### Search for the share of Se replaced by S that gives WMoSe4 (single layer) a target mean nearest-neighbour distance

The search concerns WMoSe4 (single layer): which share of Se replaced by S gives a mean nearest-neighbour distance of 2.4780 Å, within 0.0050 Å? It is carried out with GFN1-xTB in tblite. No settings other than 0, 25, 50, 75 and 100 % are available for runs.

The search begins at 100 %, which gives 2.4237 Å.

The result from the first run, made at one end of the settings, is too low. The search is thus confined to one side, and 75 % follows. The value obtained is 2.4397 Å.

A straight line through the two latest results meets the target at about 15 %. The setting 25 % is taken as nearest and gives 2.4786 Å.

This result lies within the tolerance, so no further runs are needed. Total: three runs.